## The share of Se replaced by S required for a prescribed density in Pb2TeSe (Pmmm)

For Pb2TeSe (Pmmm), I determine with PBEsol calculations in the unnamed code the share of Se replaced by S at which the density comes to 8.06 g/cm³ within 0.01 g/cm³. For this question I was limited to 0, 33.3, 66.7 and 100 %.

I begin at 66.7 %, where I find 8.14 g/cm³. The value so far exceeds the target. To find the right direction, I make a second run at 0 % and find 8.34 g/cm³. The last two runs, joined by a straight line, put the target at roughly 93 %. At 100 %, the nearest available setting, I find 8.06 g/cm³. This is close enough to 8.06 g/cm³ to meet the tolerance, and I stopped there.